The aim is to find, among 11 crystals that contain gallium, one whose bulk modulus equals 46.8 GPa within 6.0 GPa. Candidates are calculated one at a time with PBEsol, using the unnamed plane-wave code.

Values of formation energy for all candidates, known from earlier calculations, are collected in the table below.

```
candidate    structure  formation energy (eV/atom)
Al3GaInP5          R3m                       −0.45
Ga4SiSnO10        Amm2                       −1.98
Ba3GaO5         I4/mcm                       −2.36
AlGa4N5            R3m                       −0.75
Ga4Sb3As         P-43m                       −0.15
AlGa5As3P2N         Pm                       −0.28
TiGa2Ag          P-6m2                       −0.24
Ga3In2Sb5        I-4m2                       −0.09
Al3Ga2InSb6         Pm                       −0.10
Sc3Al3Ga2Ir      P-62m                       −0.81
Sc3GaInN5         Imm2                       −1.19
```

The choice of candidates follows a trend from earlier results for crystals that contain gallium: a higher formation energy mostly comes with a lower bulk modulus.

The first candidate is Sc3Al3Ga2Ir, with a calculated bulk modulus of 110.1 GPa. The value is too high. We therefore turn to Ga3In2Sb5, whose formation energy is higher at −0.09 eV/atom, and obtain 47.3 GPa. With a result matching 46.8 GPa, this crystal is the one sought, identified after two runs.